Strain along [001] under uniaxial stress needed for a chosen density in Ta2NbTe4Se2 (Cm)

This search uses PBE+D3(BJ) in GPAW to find out at which strain along [001] under uniaxial stress the density of Ta2NbTe4Se2 (Cm) comes to 8.746 g/cm³, within 0.008 g/cm³. For this, the options are -1.5, -0.75, 0, +0.75 and +1.5 %, with nothing outside that list.

At 0 %, the first result is 8.814 g/cm³. The current value is too high. It is known that stretching a crystal usually lowers its density, so +0.75 % is the sensible next setting. It gives 8.777 g/cm³. A linear estimate from the last two runs points to about +1.38 %. The closest setting we can use is +1.5 %, and it gives 8.740 g/cm³. That falls within tolerance, which finishes the search in three runs.